## Adjusting the strain along [001] under uniaxial stress to reach a required density of TiMoN (I-4m2)

A density of 7.38 g/cm³, within 0.01 g/cm³, is targeted for TiMoN (I-4m2) by varying the strain along [001] under uniaxial stress. All runs were made in VASP with PBEsol. Apart from -1, 0, +1 and +2 %, no settings are accessible to the runs.

Starting at 0 %, the result is 7.46 g/cm³. The value so far is too high. Since stretching a crystal usually lowers its density, the next run uses +2 %, which gives 7.38 g/cm³. With this, the tolerance is satisfied and the search was stopped.